Searching among crystals that contain barium for a chosen entropy at 298 K

Which of 14 crystals that contain barium reaches an entropy at 298 K of 32.5 J/(K·mol of atoms), within 0.6 J/(K·mol of atoms)? We compute candidates one by one using PET-OMAD-S in UPET 0.3.1. For each candidate, the mean nearest-neighbour distance is already known from earlier calculations. The table collects these values.

| candidate | structure | mean nearest-neighbour distance (Å) |
|---|---|---|
| BaMg2P2 | P-3m1 | 2.75 |
| BaMg2Sb2 | P-3m1 | 3.00 |
| BaAgBi | P6_3/mmc | 3.11 |
| BaFe2As2 | I4/mmm | 2.51 |
| BaHI | P4/nmm | 2.94 |
| BaAl4 | Fmmm | 2.84 |
| BaPb3F8 | Pm-3m | 2.57 |
| BaPdAs | P-6m2 | 2.81 |
| BaSr3Te4 | Pm-3m | 3.35 |
| BaLiSb | P6_3/mmc | 3.08 |
| BaO | rock salt | 2.76 |
| BaAgAs | P-6m2 | 2.90 |
| BaAgSF | P4/nmm | 2.63 |
| BaSi2 | CdI2 type | 2.70 |

Among crystals that contain barium, a larger mean nearest-neighbour distance mostly goes with a higher entropy at 298 K, according to earlier results. The search uses this to pick candidates. The calculation for BaAgAs, our first pick, gives 45.4 J/(K·mol of atoms). That is too high, so we move to a crystal with a smaller mean nearest-neighbour distance: BaFe2As2, at 2.51 Å. It gives 32.2 J/(K·mol of atoms). This is the crystal we want, and the search ends.